# Screening crystals of space group Pmm2 by shear modulus

We look for a shear modulus of 149.0 GPa, to within 4.0 GPa, among 11 crystals of space group Pmm2, calculating the candidates one by one with GFN1-xTB in tblite. For each candidate, the mean nearest-neighbour distance is available from previous calculations and is listed below.

| candidate | mean nearest-neighbour distance (Å) |
|---|---|
| Al3AsP2 | 2.3907 |
| ZrTaW2S8 | 2.4322 |
| B4P3N | 1.7953 |
| NbW2MoS8 | 2.4122 |
| Si3SnC4 | 1.9253 |
| B4SbAsP2 | 2.0250 |
| Al3Ga3P5N | 2.3409 |
| Al4GaInAs4P2 | 2.3916 |
| GaAl3As4 | 2.4248 |
| AlGaIn2P4 | 2.4406 |
| Al5BAs6 | 2.2989 |

Previous results for crystals of space group Pmm2 point to a simple trend, in which those with a larger mean nearest-neighbour distance mostly have a lower shear modulus. The choice of candidates follows this trend. Al3Ga3P5N goes first, with a shear modulus of 37.4 GPa. Since this falls short, the next candidate should have a smaller mean nearest-neighbour distance. We take B4P3N, with 1.7953 Å, and get 151.0 GPa. Its value matches the target of 149.0 GPa within the tolerance, so this is the crystal the search was meant to find.